**Matching a wanted minimum direct gap among crystals that contain gallium**

To find a minimum direct gap of 0.41 eV, within 0.08 eV, among 11 crystals that contain gallium, we calculate the minimum direct gap of single candidates in turn, with r2SCAN+D4 in VASP 6.6.1.

For each candidate, the table lists the mean nearest-neighbour distance from earlier calculations.

```
candidate    structure  mean nearest-neighbour distance (Å)
GaSb              R-3m                                2.554
Ga2SeS          P6_3mc                                2.394
Ga2PN            P-4m2                                2.120
Ga2TeSe          P-3m1                                2.497
Ga2InP3         P6_3mc                                2.383
GaSb          wurtzite                                2.641
Ga2AsP            P3m1                                2.379
GaN           wurtzite                                1.943
GaP        zinc blende                                2.352
GaBAs2           P-4m2                                2.209
AlGa2P3           P3m1                                2.353
```

For crystals that contain gallium, earlier results suggest that mean nearest-neighbour distance and minimum direct gap mostly move in opposite directions. A candidate with a larger mean nearest-neighbour distance is therefore likely to have a smaller minimum direct gap, and we choose accordingly. We begin with GaBAs2, for which the calculation gives 0.94 eV. The value lies above the target. Moving to a larger mean nearest-neighbour distance, we calculate AlGa2P3, whose mean nearest-neighbour distance is 2.353 Å, and get 2.42 eV. The result for AlGa2P3 moved away from the target, against the rule of thumb, so the mean nearest-neighbour distance is not all that counts. We continue the search. Since we are above the target, we choose a crystal with a larger mean nearest-neighbour distance. GaSb (wurtzite), at 2.641 Å, gives 0.43 eV. This crystal meets the requirement, which completes the search.